Target: strain normal to the plane of Pb4Te2SeS (Pmm2) equal to -0.215 %, tolerance 0.030 %. Variable: biaxial strain in the (010) plane. Method: PBE. Program: VASP 6.6.1. Runs are available only at the following settings: -1.6, -0.8, +0.8 and +1.6 %.

Run 1, at -1.6 %: 0.259 %.
The current result is too high. It is known that a crystal that is stretched in a plane usually gets thinner across it. Accordingly, +0.8 % is chosen next. Result: -0.133 %.
A straight line through the two most recent results crosses the target at approximately +1.30 %. Calculated at +1.6 %: -0.261 %.
No available setting meets the tolerance. The target of -0.215 % falls between the results for +0.8 % and +1.6 %, which are adjacent settings. Closest result: -0.261 %, with +1.6 %. A straight line between the two results gives the target at approximately +1.31 %.